## The band gap of crystals that contain gallium and the choice of a suitable crystal

Using LDA in GPAW, the band gap is calculated for one candidate after another, in order to find which of 10 crystals that contain gallium reaches 0.905 eV within 0.050 eV. Before these calculations, the structures were relaxed with r2SCAN.

For each candidate, the already known mean atomic mass is listed below.

| candidate | structure | mean atomic mass (u) |
|---|---|---|
| GaW3 | Pm-3n | 155.3 |
| Ga2AsP | P-4m2 | 61.3 |
| Ga4Sb3As | Amm2 | 89.9 |
| Ga2CdSe4 | I-4 | 81.1 |
| GaAlAs2 | P3m1 | 61.6 |
| Ga4As3P | Cm | 66.8 |
| Al3Ga2InN6 | Pm | 34.9 |
| Ga3InAs2N2 | P3m1 | 62.7 |
| GaP | P4_2/mnm | 50.3 |
| Ga2TlCuTe4 | I-42m | 114.7 |

Among crystals that contain gallium, the band gap has in earlier results mostly fallen as the mean atomic mass rises, and the search is guided accordingly.

Starting with Ga2TlCuTe4, the calculated band gap is 0.000 eV. As the value falls short of the target, the next candidate should have a lower mean atomic mass. This is Ga4As3P, at 66.8 u, which gives 0.600 eV. The last two results suggest, by a linear estimate, a mean atomic mass of about 42.5 u. Al3Ga2InN6 is closest among those left, at 34.9 u. It yields 1.930 eV. A straight line through the last two results puts the target at a mean atomic mass of about 59.5 u. Of the crystals left, Ga2AsP comes nearest, with 61.3 u. It gives 0.923 eV. This lies within the tolerance, and the crystal is accordingly the one sought.